This section determines the share of Te replaced by S at which the Young's modulus of CdTe (zinc blende) reaches 50.35 GPa, within 0.80 GPa. The question is answered by calculations with PET-OMat-S in UPET 0.3.1. For this purpose, computations are limited to the values 0, 25, 50, 75 and 100 %.

The starting point is 0 %, which gives 34.14 GPa.
The search began at the edge of the range of settings, where the computed value proved too low. All remaining candidates lie on a single side, and among them 50 % is examined next, with a result of 40.34 GPa.
Although the previous step moved toward the target, it fell short. The search continues further at 100 %, which yields 49.81 GPa.
The value falls within the accepted tolerance, which brings the search to an end after three runs.